I ran MACE-MPA-0 in MACE to find the pressure at which SiGe (C2/c) reaches a change in volume per atom of -0.6 %. The tolerance was 0.1 %. The settings available to me are 0.5, 1, 1.5 and 2 GPa, and nothing in between.

The first run, at 1 GPa, gives -1.2 %. That is too low. One run doesn't show which way to go, so I made a second one at 0.5 GPa. It gives -0.6 %. That is close enough to the target of -0.6 %, and I stopped there.